The biaxial strain in the (0001) plane at which the maximum zone-centre phonon frequency without LO shift of Sr2SiCO6 (R32) reaches 1342.3 cm⁻¹, within 1.0 cm⁻¹, was sought by calculations at the PBE level with Quantum ESPRESSO 7.5. Calculations can be performed only at the following settings: 0, +1, +2 and +3 %.

The search was started at +2 %. The result was 1335.9 cm⁻¹. With the value below the target and only one run available, a second point was required. At +3 %, 1329.1 cm⁻¹ was obtained.

The last two results, joined by a straight line, place the target at about +1.1 %. At +1 %, the nearest setting available, 1342.5 cm⁻¹ was obtained. This lies within the tolerance, and the search is ended.

A record of the runs, in the order in which they were made, is given below.

| strain (%) | max. phonon at Γ, no LO shift (cm⁻¹) |
|---|---|
| 2 | 1335.9 |
| 3 | 1329.1 |
| 1 | 1342.5 |